The goal is the pressure that brings the mean nearest-neighbour distance of BaS (rock salt) to 3.09 Å, with a tolerance of 0.01 Å. The runs use PBEsol+D3(BJ) in GPAW 26.7.0. We can run calculations only at 0, 1.5, 3 and 6 GPa.

Starting at 6 GPa, the calculation gives 3.04 Å. The value so far is too low. Since pressure usually brings the atoms closer together, the search moves to 3 GPa, which gives 3.08 Å. This value falls within the tolerance, and the search concludes.